The question was at which biaxial strain in the (001) plane the minimum direct gap of Sc2Al3Ga2N7 (Cm) reached 2.384 eV, within 0.005 eV. It was answered with PBEsol calculations in Quantum ESPRESSO. Runs were available for -3.6, -2.4, -1.2 and 0 %, and only for these.

Starting at -1.2 %, the calculation returned 2.420 eV.

Too high so far. The direction could not be told from one run, so a run at 0 % was added, which gave 2.457 eV.

A straight line through the last two runs reached the target at about -2.4 %. The nearest available setting was -2.4 %, which gave 2.384 eV.

With this the target of 2.384 eV was met within the tolerance, and the search stopped.

The runs described above are listed below in the order in which they were carried out.

```
strain (%),minimum direct gap (eV)
-1.2,2.420
0,2.457
-2.4,2.384
```